Which of 15 crystals that contain sulfur has a minimum direct gap of 1.405 eV, within 0.080 eV? We calculate the minimum direct gap with PBE in Quantum ESPRESSO 7.5, one candidate at a time.

The following table collects the formation energy of each candidate from earlier calculations.

| candidate | formation energy (eV/atom) |
|---|---|
| Cd7SeS6 (R3m) | −0.637 |
| Mg3Se2S (P3m1) | −1.301 |
| Na3SI (Pm-3m) | −1.158 |
| CdSnS3 (R-3) | −0.416 |
| Zn4TeSeS2 (Cm) | −0.662 |
| Na3SI (R3m) | −1.158 |
| HgSO4 (F-43m) | −0.826 |
| Mg2ZnS3 (P-3m1) | −1.126 |
| Zn5TeSe2S2 (R3m) | −0.656 |
| Li6Hf2S7 (C2/c) | −1.470 |
| WSO6 (P4mm) | −1.239 |
| Pb6SeS5 (P-3m1) | −0.558 |
| Hf2As2S (P-3m1) | −0.779 |
| BaTiSO2 (Pm) | −2.538 |
| Ca2SeSO6 (Pmn2_1) | −1.988 |

Earlier results for crystals that contain sulfur show that those with a higher formation energy mostly have a smaller minimum direct gap. We can use this to guide our choice. We start with Zn5TeSe2S2. The calculation gives 0.235 eV. Too low. The next candidate should have a lower formation energy, so we take WSO6, at −1.239 eV/atom, and get 1.422 eV. This is within the tolerance of the target, so this crystal is the one we were looking for.